### A target bulk modulus among crystals that contain niobium

The aim is to find, among 11 crystals that contain niobium, one with a bulk modulus of 222.24 GPa, within 7.00 GPa. Candidates are calculated one by one with MACE-MPA-0 in MACE. Below is the volume per atom for each candidate, as found in earlier calculations.

| candidate | structure | volume per atom (Å³) |
|---|---|---|
| NbCrWN3 | P3m1 | 9.887 |
| ZrHf2NbO8 | R3m | 10.938 |
| Nb6AlSiC4 | P-6m2 | 13.364 |
| NbIr2RuO8 | Cmmm | 11.399 |
| TaNbGa2Fe4 | R-3m | 13.209 |
| YNbN2 | P3m1 | 12.429 |
| NbCrMo2N4 | P-6m2 | 9.893 |
| NbAlMo2 | Heusler | 16.251 |
| ScNbO4 | Pmc2_1 | 11.452 |
| Nb3WSi8 | Immm | 14.292 |
| Zr2TiNbSi4 | Pm | 16.428 |

Among crystals that contain niobium, a larger volume per atom has mostly gone with a lower bulk modulus in earlier results. The choice follows this trend.

Starting with ZrHf2NbO8 gives 259.27 GPa.

Too high. Next comes YNbN2, with a larger volume per atom of 12.429 Å³. Result: 229.53 GPa.

The last two results, joined by a straight line, reach the target at a volume per atom of about 12.794 Å³. Of those left, TaNbGa2Fe4 (13.209 Å³) is closest. It gives 218.33 GPa.

TaNbGa2Fe4 meets the target with 218.33 GPa, after three runs.